Search among 8 crystals of space group P-4m2 that contain nitrogen for a shear modulus of 23.6 GPa (tolerance 2.0 GPa). Each candidate run separately, PBEsol in the unnamed code.

Candidates with their mean nearest-neighbour distance, as calculated before:

```
candidate,mean nearest-neighbour distance (Å)
VAlN2,1.9080
TiAlN2,1.9295
AlRuN2,1.8909
InAlN2,1.9753
In2AsN,2.3557
ScAlN2,1.9666
KMgScN2,2.2933
GaIn3As2N2,2.2690
```

The choice of candidates relies on earlier results for crystals of space group P-4m2 that contain nitrogen, in which a larger mean nearest-neighbour distance has mostly come with a lower shear modulus.

The first candidate, ScAlN2, gives 58.2 GPa.

Too high, so the search moves to a larger mean nearest-neighbour distance. GaIn3As2N2, with 2.2690 Å, gives 24.8 GPa.

That meets the target of 23.6 GPa, so this crystal is the one looked for. Stopped after two runs.